### Pressure as a control on the density of BN (P-6m2)

The task is to find the pressure at which the density of BN (P-6m2) reaches 2.36 g/cm³, within 0.01 g/cm³, using rev-vdW-DF2 calculations in VASP. Only the settings 0, 0.5, 1 and 1.5 GPa were available for the runs.

The search begins at 0 GPa, with a result of 2.33 g/cm³. With the value too low, the choice of the next setting follows from the fact that pressure raises the density. It is 1 GPa, with a result of 2.39 g/cm³. The last two runs, joined by a straight line, point to about 0.50 GPa. The run is made at 0.5 GPa, the nearest available setting, with a result of 2.36 g/cm³. Here the target of 2.36 g/cm³ is met within the tolerance, after three runs in total.